To find out at which thickness of a film with (110) faces the density of states near the Fermi level of HfRu (CsCl type) equals 0.632 states/eV per atom to within 0.010 states/eV per atom, a series of r2SCAN calculations was run in VASP. Only the settings 4.5, 9.1, 13.6 and 18.1 Å were available for the runs.

A first run was made at 9.1 Å and gave 0.567 states/eV per atom. Since the value is too low and a single run cannot tell which direction to move in, a second run at 4.5 Å was needed, and it gives 0.633 states/eV per atom. This meets the target of 0.632 states/eV per atom within the tolerance, which brought the search to an end.